Biaxial strain in the (110) plane required for a target volume per atom of HfC (rock salt)

Calculations with PBEsol in VASP determine the biaxial strain in the (110) plane at which the volume per atom of HfC (rock salt) comes to 12.39 Å³, within 0.02 Å³. The accessible settings are limited to -1, -0.5, 0, +0.5 and +1 %.

The search begins at +0.5 %, giving 12.30 Å³.

With the value too low and given that stretching a crystal usually gives it more volume, the next run uses +1 %. It gives 12.39 Å³. The target 12.39 Å³ is met within the tolerance, which ends the search after two runs.